Candidates: 10 crystals of space group Amm2 that contain phosphorus. Wanted: a lattice parameter c of 11.50 Å, tolerance 0.03 Å. The lattice parameter c is computed candidate by candidate with WC in GPAW.

Already available for all candidates: the mean atomic mass.

<table>
<tr><th>candidate</th><th>mean atomic mass (u)</th></tr>
<tr><td>Al2GaInP4</td><td>45.30</td></tr>
<tr><td>In4AsP3</td><td>78.39</td></tr>
<tr><td>Ga4As3P</td><td>66.83</td></tr>
<tr><td>AlGaIn2AsP3</td><td>61.77</td></tr>
<tr><td>Al4AsP3</td><td>34.47</td></tr>
<tr><td>Ga2In2AsP3</td><td>67.12</td></tr>
<tr><td>Al4As3P</td><td>45.46</td></tr>
<tr><td>Ga4SbP3</td><td>61.70</td></tr>
<tr><td>In4SbP3</td><td>84.25</td></tr>
<tr><td>Al4SbP3</td><td>40.33</td></tr>
</table>

Known trend for crystals of space group Amm2 that contain phosphorus: mean atomic mass and lattice parameter c mostly rise together. The choice of candidates follows this.

First: AlGaIn2AsP3. Result: 11.46 Å.

The value is too low, so the search moves to a higher mean atomic mass. Ga4As3P has 66.83 u, and its result is 11.27 Å.

The result for Ga4As3P moved away from the target, against the rule of thumb. The mean atomic mass is not all that counts. The search goes on. Since the value is too low, a crystal with a higher mean atomic mass is chosen next. This is In4AsP3, with 78.39 u, and it gives 11.83 Å.

The two latest results on a straight line point to a mean atomic mass near 71.58 u. Of the remaining crystals, Ga2In2AsP3 is closest, with 67.12 u. It gives 11.50 Å.

The target was 11.50 Å. This crystal meets it. No further candidates are needed.